## Matching a wanted Debye temperature within a set of crystals that contain selenium

This brief records a search among 12 crystals that contain selenium for a Debye temperature of 198.3 K (tolerance 5.0 K). Each candidate is calculated in turn with the unnamed code at the r2SCAN+D3(BJ) level.

Each candidate is listed below together with its known mean atomic mass.

```
candidate      structure  mean atomic mass (u)
ZnHgTeSe             R3m                118.14
Te5Se                 C2                119.50
Na3Li5Se4          P-43m                 34.96
TeSe                  C2                103.29
Zn3Hg3TeSe3S2       P31m                102.21
Zn3Hg3Te2Se3S       P31m                110.17
InAgSe2            I-42d                 95.16
PdTeSe              P3m1                104.33
Zn2Hg2TeSe2S         R3m                106.19
ZrSe2             P2_1/c                 83.06
ZrSe2             Pca2_1                 83.06
ZnHgSeS              R3m                 94.25
```

The selection is guided by a trend seen in earlier results for crystals that contain selenium: those with a higher mean atomic mass tend to have a lower Debye temperature.

1. The first result, for InAgSe2, is 166.1 K.
2. The value lies below the target. Moving to a lower mean atomic mass, the next choice is ZrSe2 (P2_1/c) (mean atomic mass: 83.06 u), with the result 282.1 K.
3. Drawing a straight line through the last two points gives a mean atomic mass of approximately 91.80 u. Among the candidates not yet calculated, ZnHgSeS (94.25 u) is nearest, and it gives 203.3 K.

This crystal therefore meets the requirement, and the search concludes after three runs.